The density is to be calculated, candidate by candidate, for 9 crystals of space group Pnnm that contain oxygen until one matches 4.045 g/cm³ within 0.200 g/cm³. All runs use PET-OMat-S in UPET 0.3.1. The mean atomic mass of each candidate is already known and listed below.

```
candidate	mean atomic mass (u)
PbO2	79.7
LiO2	13.0
WP2O8	34.0
Bi2SO2	96.4
MoP2O8	26.0
PtO2	75.7
Mg3B2O6	17.3
Al2SiO5	20.3
P2TeO8	28.9
```

Earlier results for crystals of space group Pnnm that contain oxygen show that a higher mean atomic mass mostly goes with a higher density, which guides the choice of candidates.

The first candidate is MoP2O8, with a density of 3.100 g/cm³. This is too low, so a crystal with a higher mean atomic mass follows: WP2O8, with 34.0 u. It gives 4.000 g/cm³. This crystal meets the target of 4.045 g/cm³ within the tolerance, so the search stops here.